Calculations with GPAW 26.7.0 at the r2SCAN level are employed to determine the shear strain between [100] and [001] at which the mean nearest-neighbour distance of TiRh (P4/mmm) equals 2.6802 Å within 0.0020 Å. It should be kept in mind that the available settings are limited to 0, +1.5, +3 and +4.5 %.

The first run, at 0 %, gives 2.6929 Å. A value that is too high at the very end of the range leaves only the settings on one side to be tried, and the search accordingly moved to +1.5 %, where the result was 2.6790 Å. This value is within the tolerance of the target, so no further runs were needed, and the search was complete after two runs. An interpolation between the runs places the exact value of 2.6802 Å at about +1.37 %.